This section determines the strain along [001] under uniaxial stress at which the maximum zone-centre phonon frequency without LO shift of KZnF3 (cubic perovskite) equals 426.22 cm⁻¹ to within 3.00 cm⁻¹, using PBE calculations in VASP. Only the settings -2.4, -1.6, -0.8 and 0 % are accessible to the calculations.

The first run, at 0 %, gives 386.85 cm⁻¹. The search began at an extreme of the available settings. The value obtained there was too low, which leaves only settings on one side. Of these, -0.8 % is taken next and gives 407.33 cm⁻¹. From a linear estimate based on the last two runs, the target lies at about -1.54 %. The next run is therefore made at -1.6 %, the nearest available setting, and gives 427.99 cm⁻¹. This value meets the target of 426.22 cm⁻¹ within the tolerance, and no further run is needed.